### Which share of Te replaced by Se gives Te (P3_121) the wanted Grüneisen parameter

The question here is which share of Te replaced by Se brings the Grüneisen parameter of Te (P3_121) to 1.23, within 0.06. I ran PET-OMAD-S in UPET to find it. The available runs cover 0, 16.7, 50 and 83.3 % and nothing in between.

The run at 50 % comes out at 0.86.

The result lies below the target. I do not yet know which way to go, so I try 83.3 %, which gives 1.26. That is close enough, so no further runs were needed.